My question here is which of 8 crystals of space group Pna2_1 reaches a volume per atom of 30.3 Å³, with a tolerance of 0.5 Å³. I answered it by calculating candidates one after another with PBE+D3(BJ) in SIESTA.

I list here the mean atomic mass of the candidates, a quantity already available for all of them.

```
candidate  mean atomic mass (u)
MgSiN2                    20.10
MgGeN2                    31.24
MgSiSb2                   73.98
ZnGeN2                    41.51
ZnSiN2                    30.37
MgSiAs2                   50.56
RbAlO2                    36.11
MgSiP2                    28.58
```

My choice is guided by earlier results for crystals of space group Pna2_1, in which those with a higher mean atomic mass mostly also show a larger volume per atom.

A first calculation, for MgSiP2, gives 20.8 Å³.

As the value is too low, I went on to MgSiAs2, whose mean atomic mass of 50.56 u is higher. The calculation gives 23.5 Å³.

This is too low, so I turned to a crystal with a higher mean atomic mass: MgSiSb2, whose mean atomic mass is 73.98 u. It gives 30.3 Å³.

This is the crystal I was looking for, so the search ends here, after three runs.